**Adjustment of pressure to meet a density specification for Cd3HgTe4 (P-43m)**

The task is to locate the pressure at which Cd3HgTe4 (P-43m) reaches a density of 6.896 g/cm³, with a tolerance of 0.050 g/cm³. Calculations were done with PBEsol in VASP. Only the following settings can be checked: 0, 2, 4 and 8 GPa.

A first calculation at 8 GPa returns 7.276 g/cm³. So far the value is too high, and pressure raises the density. On that basis 4 GPa is next. Outcome: 6.865 g/cm³. The result meets the target (6.896 g/cm³) within tolerance. Search complete. Between the runs, interpolation puts exactly 6.896 g/cm³ at about 4.30 GPa.